Strain along [010] under uniaxial stress as a control on the mean nearest-neighbour distance of Mg4H7F (Amm2)

We ask at which strain along [010] under uniaxial stress the mean nearest-neighbour distance of Mg4H7F (Amm2) reaches 1.927 Å, within 0.001 Å, and answer this with calculations using PBEsol in VASP 6.6.1. Only the settings -1.5, -1, -0.5 and 0 % enter the calculations, so the answer must come from among them.

We begin at 0 % and obtain 1.932 Å. The value so far is too high. Since stretching a crystal usually moves its atoms apart, the search moves to -0.5 %, which gives 1.927 Å. This meets the target of 1.927 Å within the tolerance, so no further runs are needed.